For BaSrHf2O6 (P4/mmm), we look for the biaxial strain in the (001) plane at which the mean nearest-neighbour distance equals 2.267 Å within 0.001 Å. Each run uses PBE in Quantum ESPRESSO 7.5. We can run the calculation only at -0.8, 0, +0.8 and +1.6 %.

At 0 %, the starting point, the calculation yields 2.253 Å. The value so far is too low. Since stretching a crystal usually moves its atoms apart, the next run moves to +0.8 %, which gives 2.260 Å. Drawing a straight line through the last two results, we expect the target at about +1.60 %. The nearest setting we can use is +1.6 %, which yields 2.267 Å. The value falls within the tolerance, which concludes the search.